The question here is at which biaxial strain in the (0001) plane the minimum direct gap of GaSe (R3m) reaches 1.19 eV, within 0.05 eV. I answered it with PBEsol calculations in FLEUR. The structures used here come from an earlier relaxation with PBE+D3(BJ), not with the method used for these values. Keep in mind that we can run it at -2, -1, 0, +1 and +2 %, and at no other setting.

The first run was at +2 %, with a result of 0.22 eV. Next comes +1 %, with a result of 0.44 eV. The reason for this choice is that the first run, at an end of the available settings, gave a value that was too low, which leaves only one side open.

The linear estimate from the two latest runs is about -2.4 %. At -2 %, the nearest setting available, the result was 1.16 eV. This result is close enough to 1.19 eV, so no further runs are needed. The search took three runs in total.